The aim here is to find the biaxial strain in the (001) plane at which the mean nearest-neighbour distance of Y2Re4SiGeC2 (Amm2) reaches 2.1903 Å within 0.0020 Å, using PBEsol calculations in GPAW. Runs are available at -3.6, -2.4, -1.2 and 0 % and at no other settings, which means the setting in question can only be one of these.

Starting at -1.2 %, the calculation gives 2.1862 Å. It is known that stretching a crystal usually moves its atoms apart. With the current value too low, this pointed the search toward 0 %, and the run there gave 2.1949 Å. Although 2.1903 Å falls between the results of the adjacent settings -1.2 % and 0 %, neither lies within the tolerance, so the search ends without a match. The best available setting is -1.2 %, giving 2.1862 Å, and interpolating linearly between the two results gives about -0.6 %.